Here we search for the share of S replaced by Te that brings the lattice parameter a of HfSn3S8 (single layer) to 3.694 Å, to within 0.020 Å. Each trial is a calculation with r2SCAN in VASP 6.6.1. Only 0, 25, 50, 75 and 100 % are available as settings for the runs, and any answer must be chosen from among them.

A first run at 75 % gives us 3.920 Å. The value is above the target. Since one run does not show the direction, we try 25 % next and get 3.746 Å. A straight line through the last two runs reaches the target at about 10 %. The nearest setting available is 0 %, and it gives 3.657 Å. The target 3.694 Å lies between the results for 0 % and 25 %, which are neighbouring settings, yet neither result falls within the tolerance. The closer of the two is 0 %, with 3.657 Å. A straight line between the two results would reach the target at about 10 %.

The following table sums up each run discussed so far, starting with the earliest.

| share replaced (%) | a (Å) |
|---|---|
| 75 | 3.920 |
| 25 | 3.746 |
| 0 | 3.657 |